The question is which of 10 crystals of three elements has a formation energy of −2.4572 eV/atom. A tolerance of 0.1000 eV/atom is allowed. Each candidate is calculated one at a time with RPBE in SIESTA.

The table gives the mean nearest-neighbour distance for each candidate. These values come from earlier calculations.

| candidate | mean nearest-neighbour distance (Å) |
|---|---|
| InCuAg2 (P3m1) | 2.853 |
| Mg2PbSe3 (P-3m1) | 2.878 |
| Mg2SiO4 (spinel) | 1.815 |
| NbIrRu2 (Heusler) | 2.720 |
| ScAlO3 (R3c) | 1.939 |
| Hf3GeO8 (P3) | 1.880 |
| Na3Li3Sb2 (P3m1) | 2.996 |
| Ni3Sn2S2 (R-3m) | 2.381 |
| Ti3WO8 (Cmmm) | 1.973 |
| Ti3GeO8 (P3) | 1.806 |

Among crystals of three elements, a larger mean nearest-neighbour distance mostly goes with a higher formation energy. Earlier results show this. We use it to pick the next candidate.

We start with ScAlO3. The result is −3.1046 eV/atom. The result lies below the target. So we move to a larger mean nearest-neighbour distance. Ni3Sn2S2, with 2.381 Å, gives −0.2741 eV/atom. A straight line through the last two results puts the target at a mean nearest-neighbour distance of about 2.040 Å. Among those left, Ti3WO8 comes nearest, at 1.973 Å. It gives −2.6221 eV/atom. Conclusion: the search finds no crystal. The target is −2.4572 eV/atom. By the results and the search rule, this requires a mean nearest-neighbour distance between 1.973 Å and 2.381 Å. No untried candidate has a mean nearest-neighbour distance in that range. Ti3WO8 came closest, with −2.6221 eV/atom.